Among 15 crystals of space group Pm that contain phosphorus, I want one whose shear modulus is 34.7 GPa, within 2.0 GPa. I run SevenNet-l3i5 in SevenNet, one candidate after another. The mean nearest-neighbour distance of every candidate is already known from earlier calculations. I list them here.

\begin{tabular}{lr}
\hline
candidate & mean nearest-neighbour distance (Å) \\
\hline
Al4PN3 & 1.9571 \\
Rb2Cd8As5P & 2.7853 \\
MgZnPI & 2.4870 \\
Al3GaPN3 & 1.9627 \\
Al8As3P5 & 2.3952 \\
Mn3FeCo4P4 & 2.2394 \\
Ga4In2Sb5P & 2.6075 \\
Ta2NbAs2P & 2.5564 \\
Ga4In2SbAs4P & 2.4990 \\
Mn2Co4WMoP4 & 2.2720 \\
Al3In5Sb5P3 & 2.5969 \\
Al2Ga2PN3 & 1.9739 \\
Be2Si2AsP3 & 2.2010 \\
Ga4In4SbAs6P & 2.5480 \\
TaWMo2As2P2 & 2.4747 \\
\hline
\end{tabular}

Among crystals of space group Pm that contain phosphorus, a larger mean nearest-neighbour distance has mostly gone with a lower shear modulus in earlier results. This guides my choice.

The first calculation, for Ga4In2Sb5P, gives 18.4 GPa.

Below target. The next choice is Al8As3P5, with a smaller mean nearest-neighbour distance of 2.3952 Å, giving 37.2 GPa.

A straight line through the last two results puts the target at a mean nearest-neighbour distance of about 2.4234 Å. Of those left, TaWMo2As2P2 comes nearest, at 2.4747 Å. It gives 68.0 GPa.

Against expectation, TaWMo2As2P2 ends up further from the target. Other things besides the mean nearest-neighbour distance matter. I carry on. Since the result lies above the target, we turn to a crystal with a larger mean nearest-neighbour distance. This is Al3In5Sb5P3, at 2.5969 Å, and it gives 20.0 GPa.

A linear estimate gives a mean nearest-neighbour distance of about 2.5595 Å. Among the remaining candidates, Ta2NbAs2P is closest with 2.5564 Å. It gives 34.0 GPa.

This crystal fits, which ends the search.